### Finding the strain along [0001] under uniaxial stress at which Si (P6_3/mmc) reaches a wanted volume per atom

The task is to find the strain along [0001] under uniaxial stress that brings the volume per atom of Si (P6_3/mmc) to 20.22 Å³ within 0.02 Å³. I use r2SCAN in GPAW for each run. Runs are only possible at 0, +0.8, +1.6 and +2.4 %.

The first run, at +1.6 %, gives 20.45 Å³. The result is too high. I know that stretching a crystal usually gives it more volume, so the next setting is +0.8 %. It gives 20.33 Å³. I draw a straight line through the last two results. It meets the target near +0.07 %, so I run at 0 %, the closest setting, and get 20.22 Å³. That is close enough to the target of 20.22 Å³, and I stop.